Among 12 crystals that contain potassium, a crystal is sought whose band gap equals 2.656 eV, within 0.100 eV. Each candidate is calculated in turn with r2SCAN in VASP. The geometries come from an earlier relaxation with PBE. Listed below is the mean atomic mass of each candidate, known before the search.

```
candidate  structure  mean atomic mass (u)
K5LiF6         P-3m1                  26.4
KAu4GeSn        Ima2                 145.5
K2LiOs2O6        R-3                  51.1
K2SnI3Br3       Fmm2                  90.8
KHfAsCl2       P-6m2                  72.7
K3GaSe3       P2_1/c                  60.6
KZn4BiO3       P-6m2                  62.0
KNaBi2O6          R3                  57.6
KAgH2O2           Pm                  30.2
KLiTa2O6        Pmm2                  50.4
KAu4Sn2       I4/mcm                 152.1
K2Sn2CS         P3m1                  59.9
```

Guided by earlier results for crystals that contain potassium, in which a higher mean atomic mass mostly came with a smaller band gap, the search picks its candidates accordingly.

As a starting point, KZn4BiO3 is calculated, giving a band gap of 0.000 eV. Too low a result leads to K5LiF6, a candidate with a lower mean atomic mass (26.4 u). The calculation gives 6.614 eV. The last two results, on a straight line, point to a mean atomic mass near 47.7 u. Among the candidates not yet calculated, KLiTa2O6 (50.4 u) lies nearest and gives 2.599 eV. Since its value falls within the tolerance, this crystal is the one sought.